# Finding a crystal with a given density of states near the Fermi level among crystals of space group P3m1

Using LDA in GPAW 26.7.0, we calculate the density of states near the Fermi level of 17 crystals of space group P3m1 one at a time until we find one that reaches 0.683 states/eV per atom within 0.020 states/eV per atom. The crystal structures used here had been relaxed beforehand with rVV10.

For each candidate the mean atomic mass is already known, as the following table shows.

```
candidate    mean atomic mass (u)
Si3Ge2PbC2                     58
In3Co2Au3                     132
TaReTeSe3                     122
Si3Sn2Pb2C3                    77
GaGe2SbTe5                    108
SiGe3C2                        45
ZrSi3Ge2C2                     43
TiC                            30
Si3Ge2SnC2                     47
TaWTeSe3                      122
TaSi3Ge2C2                     54
Si2Ge2PbC                      70
Si3Ge2Sn2C3                    50
Si4GeC3                        28
NbWTeSe3                      107
HfSi3Ge2C2                     54
TaMoTe3S                      115
```

Earlier results for crystals of space group P3m1 show that those with a higher mean atomic mass mostly have a higher density of states near the Fermi level, and this guides our choice among the candidates.

Beginning with Si3Ge2SnC2, we find a density of states near the Fermi level of 0.191 states/eV per atom. As the last result is too low, we pick In3Co2Au3, whose mean atomic mass of 132 u is higher, and find 0.689 states/eV per atom. The result lies close enough to the target of 0.683 states/eV per atom, and this crystal is therefore the one sought.